This memo tracks a search through 14 crystals that contain oxygen for a minimum direct gap of 6.109 eV, within 0.200 eV. Each candidate is run separately with PBE+D3(BJ) in CP2K. The geometries were taken as relaxed with PBEsol, a different method from the one used for these results.

For reference, the known values of mean atomic mass are:

```
candidate,mean atomic mass (u)
As2O3 (Pccn),39.57
LiAg3O2 (Ibam),60.42
ZnO (zinc blende),40.69
AlGaO3 (Cm),28.94
Mg2P2O7 (C2/m),20.23
MgSiO3 (R-3),20.08
AlGaO3 (R3c),28.94
MgZnO2 (R-3m),30.42
Mg3Zn2O5 (Immm),28.37
MgAl2O4 (spinel),20.32
TlCu7O4 (C2/m),59.43
Al2GaInO6 (P-3m1),33.45
NaInO2 (R-3m),42.45
ZnAl4CdO8 (Cm),29.55
```

Among crystals that contain oxygen, those with a higher mean atomic mass mostly have a smaller minimum direct gap, judging by earlier results. That shapes which candidate we try.

The first candidate is NaInO2, and its minimum direct gap comes out at 2.168 eV. Below target, so on to Mg2P2O7, where the mean atomic mass is lower (20.23 u). It gives 5.712 eV. Too low. Next is MgSiO3, whose mean atomic mass is lower at 20.08 u, and it gives 6.144 eV. This crystal fits the requirement, which wraps up the search after three runs.